The question addressed here is which of 11 crystals of space group P-6m2 has an elastic constant C11 of 86 GPa, within 10 GPa. The elastic constant C11 is calculated with SevenNet-l3i5 in SevenNet, one candidate at a time.

For each candidate, the mean nearest-neighbour distance has been obtained in earlier calculations. These values are as follows.

```
candidate  mean nearest-neighbour distance (Å)
NbMnFe4                                 2.4706
HfWN2                                   2.2487
Zr6BiSb                                 3.1141
Ni4GeSn                                 2.4368
ZnCr4SiC2                               2.1249
Y4SbAsS3                                2.8141
Al3Cu5                                  2.4109
TiNb2CN2                                2.2358
InNi4Si                                 2.3773
ScZr4AlN2                               2.4826
Cu6PtRh                                 2.5990
```

The choice is guided by earlier results for crystals of space group P-6m2, in which those with a larger mean nearest-neighbour distance mostly have a lower elastic constant C11. A first calculation for NbMnFe4 yields 216 GPa. As the value exceeds the target, the next candidate is chosen with a larger mean nearest-neighbour distance. This is Y4SbAsS3 (2.8141 Å), which yields 81 GPa. Having reached the target after two runs, the search ends with this crystal.